The volume per atom of TaO2F (P4_2/mmc) should come to 15.127 Å³, within 0.020 Å³. The question is which pressure achieves this, and PBE calculations in Quantum ESPRESSO 7.5 settle it. Runs were possible at a fixed set of values, namely 0, 1.5, 3, 4.5 and 6 GPa.

The search begins at 4.5 GPa, which gives 15.004 Å³.

So far the value is too low. Physics tells us that pressure lowers the volume per atom. That points the search toward 3 GPa. The run there gives 15.117 Å³. The value falls within the tolerance. With two runs, the search is complete.